**Crystals of space group I-4m2 selected by their minimum optical phonon frequency**

We ask which of 8 crystals of space group I-4m2 has a minimum optical phonon frequency of 20 cm⁻¹, within 3 cm⁻¹. The minimum optical phonon frequency is calculated with PBEsol in VASP, one candidate at a time.

The table below lists the mean atomic mass of each candidate, which is already known.

| candidate | mean atomic mass (u) |
|---|---|
| Ga2InN3 | 49.38 |
| ZrSi2SnO8 | 32.84 |
| Ga2In3P5 | 63.88 |
| In3P2N | 70.07 |
| Zn5TeSe2S2 | 67.66 |
| AlB2As3 | 45.56 |
| Ga5SbP4 | 59.43 |
| Hg3Te2Se | 155.99 |

For crystals of space group I-4m2, earlier results indicate that the minimum optical phonon frequency is mostly lower where the mean atomic mass is higher. This relation helps in choosing which candidate to try.

For Ga5SbP4, the first candidate, the calculated minimum optical phonon frequency is 52 cm⁻¹. This is too high, so a crystal with a higher mean atomic mass is chosen next: In3P2N, with a mean atomic mass of 70.07 u. It gives 56 cm⁻¹. For In3P2N, the value moved the wrong way despite its mean atomic mass, which shows that other factors play a part. The search goes on. Being above the target, this result leads us to Hg3Te2Se, which has a higher mean atomic mass of 155.99 u. The calculation returns 19 cm⁻¹. This crystal is therefore the one being looked for, and the search stops.